The question here is at which biaxial strain in the (0001) plane the basal-plane Drude plasma energy of La (P6_3/mmc) reaches 4.01 eV, within 0.02 eV. We'll answer it with PBEsol calculations in the unnamed plane-wave code. We can only run it at -2, -1, 0 and +1 %, so those are the settings to pick from.

Our first run is at −2 %, and it comes out at 4.06 eV.

Too high on the first try, and that was at the end of the range, so there is nothing further in that direction. We go to −1 %, which comes out at 3.98 eV. So the search ends without a match. The settings −2 % and −1 % sit next to each other and bracket 4.01 eV, yet both miss the tolerance. The best we have is −1 % with 3.98 eV, and interpolating linearly puts the target at roughly −1.4 %.